For Ca2CdGe (Fmmm), I searched for the share of Ca replaced by Hf that gives a lattice parameter c of 9.9386 Å within 0.0050 Å, using PET-OMAD-S in UPET 0.3.1. The setting can only take the values 0, 6.25, 12.5 and 25 %.

First run, at 0 %: 9.9604 Å.

Too high at the extreme setting means the remaining settings are all on one side. The next run uses 12.5 % and returns 9.9242 Å.

Fitting a line through the last two results puts the target near 7.5 %. I ran the nearest setting, 6.25 %: 9.9362 Å.

The target was 9.9386 Å, and this result is within the tolerance, which ends the search.